The aim is to find, among 14 crystals of space group R-3m, one with a maximum zone-centre phonon frequency without LO shift of 325.5 cm⁻¹ within 20.0 cm⁻¹. Candidates are calculated one after the other with PBE in VASP 6.6.1. Values of the volume per atom for all candidates were available from earlier calculations and are collected below.

```
candidate	volume per atom (Å³)
SnPbSe2	28.93
ZnPbS2	21.44
LuTaO4	11.27
GaN	12.35
K4ZnP2	34.95
SrCdF4	15.27
B6P	8.78
KYS2	26.17
AlAg	16.97
CuAg3O2	17.22
LiSbO2	12.90
TaNbB2	12.20
Hf2CO	12.30
RbLuS2	26.62
```

Since earlier results for crystals of space group R-3m mostly pair a larger volume per atom with a lower maximum zone-centre phonon frequency without LO shift, the candidates are chosen accordingly.

1. Starting with AlAg, the result is 243.0 cm⁻¹.
2. The result falls short of the target. The next candidate therefore has a smaller volume per atom: SrCdF4 (15.27 Å³), which gives 317.2 cm⁻¹.

The crystal matches the target value 325.5 cm⁻¹ within the tolerance, which ends the search.